Finding a target minimum direct gap among films that contain germanium

Which of 13 films that contain germanium has a minimum direct gap of 0.520 eV, within 0.080 eV? We calculate the minimum direct gap one candidate at a time with PBE in VASP 6.6.1.

Earlier calculations supply the mean nearest-neighbour distance for all candidates. We list them in the table below.

| candidate | crystal structure | film | mean nearest-neighbour distance (Å) |
|---|---|---|---|
| Ge2Sn2Te3Se(010) | Cm | 8.6 Å | 2.78 |
| Al4GeO8(001) | C2/m | 22.8 Å | 1.81 |
| MgGeO3(001) | C2/m | 11.8 Å | 1.88 |
| GeSnO4(110) | I4_1md | 7.0 Å | 1.91 |
| Ge2Sb2Te5(010) | Cm | 12.2 Å | 2.80 |
| Si3GeSnC3(11-20) | P3m1 | 3.4 Å | 1.89 |
| Ga2Ge2O7(001) | C2/c | 4.6 Å | 1.77 |
| Ge2SnTe2Se(11-20) | P3m1 | 4.2 Å | 2.73 |
| CuAgGeSe3(010) | Cm | 6.2 Å | 2.40 |
| ZnGeP2(110) | I-42d | 7.8 Å | 2.32 |
| ZrGeTe4(110) | Cmc2_1 | 3.8 Å | 2.70 |
| Sc2GeTe2Se2(100) | Imm2 | 8.6 Å | 2.68 |
| GeO2(001) | – | 7 Å, Ge at the surface | 1.85 |

Earlier results for films that contain germanium show that those with a larger mean nearest-neighbour distance mostly have a smaller minimum direct gap. We use this to guide the choice.

The first candidate is ZnGeP2(110), and its minimum direct gap comes out as 1.103 eV. Since the value is too high, we choose Sc2GeTe2Se2(100), with a larger mean nearest-neighbour distance of 2.68 Å, and obtain 0.637 eV. A linear estimate from the last two results suggests a mean nearest-neighbour distance of roughly 2.77 Å. The closest remaining candidate is Ge2Sn2Te3Se(010) (2.78 Å), which yields 0.702 eV. The rule of thumb fails for Ge2Sn2Te3Se(010): its result moves away from the target. The mean nearest-neighbour distance is not all that counts, and the search continues. We need a larger mean nearest-neighbour distance and take Ge2Sb2Te5(010), with 2.80 Å. It returns 0.589 eV. The result satisfies the target 0.520 eV, so the search ends here. It takes four runs.